### Which of the crystals that contain silicon has the wanted transverse speed of sound?

Among 13 crystals that contain silicon, we look for one with a transverse speed of sound of 4.248 km/s, within 0.200 km/s. We calculate candidates one by one with r2SCAN in VASP.

The mean atomic mass is known for all candidates. The table collects it.

| candidate | structure | mean atomic mass (u) |
|---|---|---|
| CaSi2 | P4_332 | 32.1 |
| Ga2SiS | I-42d | 49.9 |
| CoSiGe | P4/nmm | 53.2 |
| SnSiO3 | cubic perovskite | 39.0 |
| TaSi | Cmmm | 104.5 |
| Si7Ge | Pm | 33.7 |
| Si3SnO8 | Cmmm | 27.6 |
| SiC | rock salt | 20.0 |
| Co3NiSi4 | R3 | 43.5 |
| Si3GeC4 | P-43m | 25.6 |
| Ni3Si | Cu3Au type | 51.0 |
| HfSi2 | Cmcm | 78.2 |
| ZrSi | Cmcm | 59.7 |

Among crystals that contain silicon, a higher mean atomic mass mostly goes with a lower transverse speed of sound, according to earlier results. This guides our next pick. Our first choice, Ga2SiS, yields 3.233 km/s. Since the value lies below the target, we move to a lower mean atomic mass and take Si7Ge, at 33.7 u. It yields 4.954 km/s. A straight line through the last two results puts the target at a mean atomic mass of about 40.3 u. Of the candidates left, SnSiO3 comes nearest (39.0 u), and it gives 4.497 km/s. Joining the last two results with a straight line, we expect the target near a mean atomic mass of 41.9 u. The nearest candidate left is Co3NiSi4, with 43.5 u. It yields 4.200 km/s. The result lies within the tolerance of the target, which makes this the crystal we seek.